The 11 films with (11-20) faces are searched for a minimum direct gap of 1.013 eV, within 0.100 eV, by calculating one candidate at a time with PBEsol in the unnamed code. Values of mean nearest-neighbour distance for the candidates, taken from earlier calculations:

```
candidate,crystal structure,film,mean nearest-neighbour distance (Å)
Lu2Tl5Bi3Te10(11-20),–,"11 Å, Lu at the surface",3.045
NaTaO3(11-20),R3c,5.5 Å,1.975
LiTaO3(11-20),R3c,7.7 Å,1.899
MgTiO3(11-20),R3c,10.1 Å,1.876
In2TlP3(11-20),P3m1,4.2 Å,2.499
LaY3O6(11-20),P3m1,7.4 Å,2.187
GeSnSeS(11-20),R3m,6.0 Å,2.480
CaCu2S2(11-20),P-3m1,11.5 Å,2.368
AlGaInP3(11-20),P3m1,5.9 Å,2.370
Al5SbAs3P(11-20),R3m,4.0 Å,2.395
InCuSe2(11-20),R3m,8.2 Å,2.416
```

The choice is guided by earlier results for films with (11-20) faces: where the mean nearest-neighbour distance is larger, the minimum direct gap is mostly smaller.

Starting with LiTaO3(11-20) gives 3.136 eV.

This is too high, so a crystal with a larger mean nearest-neighbour distance comes next: In2TlP3(11-20), with 2.499 Å. It gives 1.611 eV.

Too high, hence a larger mean nearest-neighbour distance. Lu2Tl5Bi3Te10(11-20), at 3.045 Å, gives 0.745 eV.

Mean nearest-neighbour distance of the wanted crystal, as inferred from the results and the search rule: between 2.499 Å and 3.045 Å. No untried candidate lies in this range, so the search stops here. The closest value, 0.745 eV, belongs to Lu2Tl5Bi3Te10(11-20).